At which strain along [001] under uniaxial stress does CaTe (rock salt) reach a volume per atom of 32.798 Å³, within 0.050 Å³? We answer that by running PET-MAD-S 1.6 calculations in UPET. Keep in mind that the choices are -2, -1, 0, +1 and +2 %. We can't do a run at any other setting.

Our first run is at -1 %, and it comes out at 32.332 Å³.

The value so far is too low, and we know that stretching a crystal usually gives it more volume. That points us to +1 %, which gives 32.783 Å³. So we're within the tolerance, and that ends the search.